At what biaxial strain in the (001) plane does La4N3F3 (P2/m) reach a band gap of 1.00 eV, to within 0.02 eV? Calculations with PBE in the unnamed plane-wave code can settle this. You can't pick an arbitrary value here. Runs are possible only at -4.5, -3, -1.5 and 0 %.

Starting at 0 %, the run gives 1.03 eV.
Too high on the first try, and that try was already at one end of the range. So the remaining candidates all lie on one side, and the next run uses -1.5 %, giving 0.99 eV.
That is within the tolerance, so the search stops here.